# Finding the biaxial strain in the (0001) plane that gives W3MoTe8 (P-6m2) the effective electron mass we want

This example shows how to search for the biaxial strain in the (0001) plane that brings the effective electron mass of W3MoTe8 (P-6m2) to 0.73 mₑ, within 0.02 mₑ. Each run is a rev-vdW-DF2 calculation in VASP 6.6.1. Each calculation has to use one of the settings listed here: -3, -1.5, 0 and +3 %.

Our first calculation is at 0 %. The result is 0.46 mₑ. Since the result is too low and one point tells us nothing about the direction, we add a run at -3 %. This gives 0.39 mₑ.

The last step went the wrong way, so we try +3 %, on the other side. It gives 0.73 mₑ. This is near enough to 0.73 mₑ, so we stop after three runs.